Among 11 sheets that contain aluminium, which one comes to an ionisation energy of 7.679 eV, within 0.090 eV? To find out, PBEsol calculations are run in the unnamed plane-wave code, one crystal at a time. The table below collects the band gap for every candidate, as found in earlier calculations.

| candidate | band gap (eV) |
|---|---|
| AlHSO | 3.337 |
| Li3AlGa2S6 | 2.728 |
| AlHO2 | 4.349 |
| AlN | 2.979 |
| AlHS2 | 1.869 |
| AlBr3 | 4.069 |
| GaAl3N4 | 2.869 |
| Al6Se5S | 1.962 |
| MgAl2H8 | 4.468 |
| AlGaIn2Se4 | 1.514 |
| AlClO | 5.891 |

Earlier results for sheets that contain aluminium show that those with a larger band gap mostly have a higher ionisation energy. This guides the choice of the next candidate.

First calculated: AlBr3, giving 7.030 eV. That is below the target, so the next candidate has a larger band gap: MgAl2H8, at 4.468 eV. It gives 7.728 eV. That matches the target 7.679 eV within the tolerance, and the search ends after two runs.